Matching a desired density within crystals that contain lithium

Which of 9 crystals that contain lithium has a density of 4.2 g/cm³, within 0.2 g/cm³? Candidates are calculated one at a time with MACE-MPA-0 in MACE 0.3.16.

The table gives the known mean atomic mass for every candidate.

```
candidate            mean atomic mass (u)
Li2TaNbS6 (Pmc2_1)                     48
Li6CdO4 (P4_2/nmc)                     20
LiMg6MnO8 (P4/mmm)                     21
Li4ICl3 (R-3m)                         33
Li2AgBi (F-43m)                        83
CaLi2Si (Pm-3m)                        21
LiScAg2Cl6 (Fm-3m)                     48
Li3TaTe2Se2 (F-43m)                    77
LiAu2Sn2Pb (R3m)                      141
```

We rely on a trend found in earlier results for crystals that contain lithium. A higher mean atomic mass there mostly comes with a higher density. This trend informs which candidate to try.

For LiScAg2Cl6, the first candidate, the density is 3.4 g/cm³. Too low a result calls for a higher mean atomic mass. The candidate Li3TaTe2Se2, at 77 u, gives 3.8 g/cm³. This result is too low, so the next candidate should have a higher mean atomic mass. It is Li2AgBi, with a mean atomic mass of 83 u, and gives 6.9 g/cm³. The search ended without a match after three runs. Based on the results so far and the search rule, the sought crystal should have a mean atomic mass between 77 u and 83 u. None of the untried candidates falls in this range. The closest result was that of Li3TaTe2Se2, with 3.8 g/cm³.